At which strain along [100] under uniaxial stress does the mean nearest-neighbour distance of Ba3ZrTi2O9 (Cmmm) reach 2.1613 Å, within 0.0010 Å? Calculations with MACE-MPA-0+D3(BJ) in MACE answer this. The runs are limited to -3, -1.5, 0, +1.5 and +3 %.

At 0 %, the first run yields 2.1643 Å.

The value so far is too high. We know that stretching a crystal usually moves its atoms apart. This points to -1.5 % as the next setting. It gives 2.1595 Å. No setting meets the target. The results for the neighbours -1.5 % and 0 % bracket 2.1613 Å, but both miss the tolerance. The nearest is -1.5 %, at 2.1595 Å. Linear interpolation puts the target near -0.9 %.